Among 11 crystals with the hcp structure, a crystal with a maximum zone-centre phonon frequency without LO shift of 117 cm⁻¹ within 8 cm⁻¹ is sought. The maximum zone-centre phonon frequency without LO shift is calculated for one candidate at a time, with CHGNet 0.3.0 in the chgnet package. The volume per atom of each candidate is known from earlier calculations and is listed below.

| candidate | volume per atom (Å³) |
|---|---|
| Ru | 14.0 |
| Ni | 10.7 |
| Sr | 54.8 |
| Pd | 15.4 |
| Lu | 29.9 |
| Co | 10.9 |
| Cu | 11.8 |
| Be | 8.1 |
| Re | 15.1 |
| Hf | 22.4 |
| Tc | 14.6 |

Among crystals with the hcp structure, a larger volume per atom has mostly gone with a lower maximum zone-centre phonon frequency without LO shift in earlier results. The choice of candidate is guided by this.

The first candidate is Ni, with a calculated maximum zone-centre phonon frequency without LO shift of 290 cm⁻¹. As the last value lies above the target, Lu, with a larger volume per atom of 29.9 Å³, follows. It yields 86 cm⁻¹. By linear estimate, the target corresponds to a volume per atom of about 27.0 Å³. The next candidate is therefore Hf, whose volume per atom is 22.4 Å³. It gives 93 cm⁻¹. A smaller volume per atom is sought because the last value is too low. The candidate Pd (15.4 Å³) is taken and gives 173 cm⁻¹. For the target of 117 cm⁻¹, the volume per atom of the wanted crystal is placed between 15.4 Å³ and 22.4 Å³ by the results so far and the search rule. No remaining candidate was found in this range. Of the four runs made, the closest result was given by Hf, at 93 cm⁻¹.